# Finding a target volume per atom among crystals of three elements

Which of these 14 crystals of three elements reaches a volume per atom of 12.3 Å³ within 0.3 Å³? Running them in turn with MACE-MPA-0+D3(BJ) in MACE 0.3.16. Mean atomic mass is already known for every candidate. Listed below.

```
candidate  structure  mean atomic mass (u)
GaIn3N4           Pm                  58.8
CaTiO3           R-3                  27.2
LiTaO3        P4/mbm                  47.2
Zn5Ge3O8          Pm                  42.0
GeSnO4       P-42_1m                  42.6
AlIn4N5         C2/m                  55.6
Mg3Zn4O7        Imm2                  31.9
TaAlO4          Cmmm                  45.3
Mo2SeS3         Pmm2                  61.2
LiGaO2      P4_12_12                  27.2
MgCdSe2          R3m                  73.7
HfTiO4          C2/m                  48.4
MgCd3O4           Pm                  53.2
Al5InN6         P3m1                  27.8
```

For crystals of three elements, a higher mean atomic mass mostly goes with a larger volume per atom. That is from earlier results. We use it to pick the next candidate.

Al5InN6 first. Result: 11.2 Å³. Too low a result points to a higher mean atomic mass, and Zn5Ge3O8, at 42.0 u, is calculated next, yielding 13.7 Å³. Linear estimate: mean atomic mass near 34.0 u. Nearest remaining candidate is Mg3Zn4O7, at 31.9 u. Got 12.0 Å³. This is the one. We stop here.